We look for the biaxial strain in the (0001) plane that gives ZnNiSe2 (R-3m) a mean nearest-neighbour distance of 2.543 Å, to within 0.001 Å. Each run is a PBE calculation in the unnamed code. Each run must use one of the listed settings. These are -2.4, -1.6, -0.8 and 0 %.

At −0.8 %, the first run gives 2.536 Å.

Here the result is too low. It is known that stretching a crystal usually moves its atoms apart. Following this, we try 0 %. It yields 2.543 Å. That is close enough to 2.543 Å. The search stops after two runs.